**Control of electronic permittivity in ScTaO4 (Cmmm) by strain along [010] under uniaxial stress**

Problem: determine the strain along [010] under uniaxial stress that gives ScTaO4 (Cmmm) an electronic permittivity of 5.381 ± 0.005. Method: PBEsol, as run in VASP. Only the settings -2, -1, 0, +1 and +2 % can be computed.

The first run, at 0 %, gives 5.354.

The target is higher than this. A second run, at -2 %, is needed to see in which direction to proceed, and it gives 5.403.

A linear estimate gives about -1.1 %. The next run uses the nearest available setting, -1 %, and yields 5.378.

This is within the tolerance, so the search ends.